At what share of Nb replaced by Zr does the mean nearest-neighbour distance of SrNbO3 (cubic perovskite) reach 2.260 Å, within 0.003 Å? We answer this with calculations using PBE in the unnamed code. Only the following settings are available for runs: 0, 33.3, 66.7 and 100 %.

At 33.3 %, the starting point, the result is 2.205 Å. The first value lies below the target. To learn which way to move, we add a run at 100 %, giving 2.259 Å. The value falls within the tolerance, so no further runs are needed. In all, the search took two runs.